The question addressed here is which of 9 crystals of four elements has a minimum optical phonon frequency of 36.5 cm⁻¹, within 3.0 cm⁻¹. The minimum optical phonon frequency is calculated with MACE-MPA-0 in MACE for one candidate at a time.

Previous calculations supply the bulk modulus of all candidates considered here, which are listed in the following table.

| candidate | structure | bulk modulus (GPa) |
|---|---|---|
| EuAgPdAs2 | P4/nmm | 69 |
| Al3Ga2As3P2 | R3m | 82 |
| Lu4HfSe4O4 | C2/m | 78 |
| HfCd4SnO8 | P2/m | 132 |
| TiFeNi3Pt3 | P-4m2 | 222 |
| MnFeNi4Pt2 | C2/m | 208 |
| La3Al2FeO9 | Cmmm | 180 |
| ZrHf6TaN8 | Fmm2 | 272 |
| Zr2HfTiSi4 | Pm | 156 |

Previous results for crystals of four elements suggest a common trend: where the bulk modulus is higher, the minimum optical phonon frequency is mostly higher as well, and the search draws on this.

The first candidate is TiFeNi3Pt3, and its minimum optical phonon frequency is calculated to be 91.9 cm⁻¹. Because the value exceeds the target, Al3Ga2As3P2 is tried next, since its bulk modulus of 82 GPa is lower. It returns 50.0 cm⁻¹. The result is too high, so a candidate with a lower bulk modulus is needed, and EuAgPdAs2, at 69 GPa, gives 37.1 cm⁻¹. With this result, the crystal in question is identified as the one that was sought, after three runs in total.